**The biaxial strain in the (001) plane required for a chosen volume per atom in HfTiSiGe (P2_1/m)**

At which biaxial strain in the (001) plane does the volume per atom of HfTiSiGe (P2_1/m) come to 16.775 Å³, to within 0.010 Å³? We answer this question with CHGNet 0.3.0 calculations in the chgnet package. Calculations are available only at the following settings: 0, +0.8, +1.6 and +2.4 %.

The calculation at 0 %, our starting point, gives 16.701 Å³. We know from physics that stretching a crystal usually gives it more volume. With the present value too low, the appropriate next setting is +1.6 %, and the calculation there gives 16.864 Å³. A straight line through the last two runs reaches the target at about +0.73 %. The nearest available setting is +0.8 %, which gives 16.782 Å³. This agrees with the target within the tolerance, and the search concludes.